The question here is which of 11 crystals that contain nitrogen has a density of 5.379 g/cm³, within 0.300 g/cm³. I calculated the density for one candidate at a time with WC in Quantum ESPRESSO 7.5. The following table gives the known mean atomic mass for every candidate.

```
candidate  structure  mean atomic mass (u)
VMo2N3           R32                 47.48
NbCrN2          Pmm2                 43.23
Ba6AsPN2       Fm-3m                 95.79
AlN         wurtzite                 20.49
Zr2Ta2CN        P3m1                 95.06
ZrNbN2      I4_1/amd                 53.04
LaN        rock salt                 76.46
Ti4CN3        P4/mmm                 30.69
Ta2Nb2CN        P3m1                 95.62
GaSbN2         P-4m2                 54.87
TaWCN          P-6m2                 97.70
```

For crystals that contain nitrogen, earlier results indicate that the density is mostly higher where the mean atomic mass is higher. I chose the candidates accordingly.

A first calculation for TaWCN gave 15.293 g/cm³.

As the result was above the target, the next candidate needed a lower mean atomic mass. AlN, with 20.49 u, gave 3.234 g/cm³.

From the last two results, a linear estimate pointed to a mean atomic mass of about 34.22 u. Among the remaining candidates, Ti4CN3 was closest, with 30.69 u, and its result was 5.371 g/cm³.

That places the crystal within the tolerance, and the search among the candidates ended there.